## Crystals of space group R3m that contain phosphorus: picking one by its maximum zone-centre phonon frequency without LO shift

We have 12 crystals of space group R3m that contain phosphorus and want one whose maximum zone-centre phonon frequency without LO shift is 430.6 cm⁻¹, give or take 20.0 cm⁻¹. We calculate the maximum zone-centre phonon frequency without LO shift for one candidate after another with PET-OMat-S in UPET.

From earlier calculations we already have the bulk modulus of each candidate, and we put them in a table.

```
candidate    bulk modulus (GPa)
Ga4InSb3P2                   51
Ga5SbAs3P                    57
Al2Ga2InP5                   74
Al4InP4N                     82
In5B2As3P4                   60
Ga4Sb2PN                     56
AlB4P4N                     155
Al5Sb3AsP                    56
GaIn2As2P5                   54
TiNbPC                      192
InB4PN4                     205
Al2Ga3Sb2P3                  60
```

Among crystals of space group R3m that contain phosphorus, a higher bulk modulus mostly goes with a higher maximum zone-centre phonon frequency without LO shift, judging by earlier results. That guides our choice here. We begin with Al4InP4N and get 678.8 cm⁻¹. That is too high, so we pick a crystal with a lower bulk modulus: Ga4InSb3P2, at 51 GPa, which gives 331.7 cm⁻¹. That lands too low. We choose Al2Ga2InP5, which has a higher bulk modulus of 74 GPa, and get 443.9 cm⁻¹. That is the one we want, so we stop the search after three runs.